The task is to find the share of Hf replaced by Zr that brings the transverse speed of sound of Hf3CN2 (P2_1/m) to 3.673 km/s, within 0.040 km/s. Each run is a calculation with PET-OMat-S in UPET 0.3.1. Only the settings 33.3, 50, 83.3 and 100 % can be computed. Values between them are not available.

A first calculation at 50 % yields 3.854 km/s. This is too high. One run does not show which way to go. A second run is therefore made at 83.3 %. It gives 4.281 km/s.

Drawing a straight line through the last two points, we expect the target near 36 %. The run at 33.3 %, the nearest setting, gives 3.689 km/s. That value falls within the tolerance, and the search stops here.

The table gives every run from the steps above. Rows follow the order of calculation.

```
share replaced (%)  transverse speed of sound (km/s)
50                                             3.854
83.3                                           4.281
33.3                                           3.689
```